Adjustment of biaxial strain in the (10-10) plane to set the strain normal to the plane of BaZrN2 (R-3m)

Calculations with MACE-MPA-0 in MACE were used to find the biaxial strain in the (10-10) plane giving BaZrN2 (R-3m) a strain normal to the plane of 1.05 %, within 0.09 %. Runs were possible only at the following settings: -1.6, -0.8, +0.8 and +1.6 %.

The first run, at +0.8 %, gave -0.44 %.

Because a crystal that is stretched in a plane usually gets thinner across it and the value so far was too low, the setting -0.8 % was tried next. It gave 0.49 %.

From the last two runs, a linear estimate pointed to about -1.76 %. At -1.6 %, the nearest setting available, the result was 1.03 %.

The result fell within the tolerance, and no further runs were needed.